The task is to find the biaxial strain in the (001) plane that brings the density of Ni3PtSiGe3 (Pm) to 9.126 g/cm³ within 0.010 g/cm³. I use PBE in CP2K 2026.2 for each run. I can only carry out calculations at -3, -2, -1 and 0 % and at no other setting.

The first run, at 0 %, gives 8.957 g/cm³. The result is too low. I know that stretching a crystal usually lowers its density, so the next setting is -2 %. It gives 9.122 g/cm³. This is within the tolerance, so the search ends here after two runs.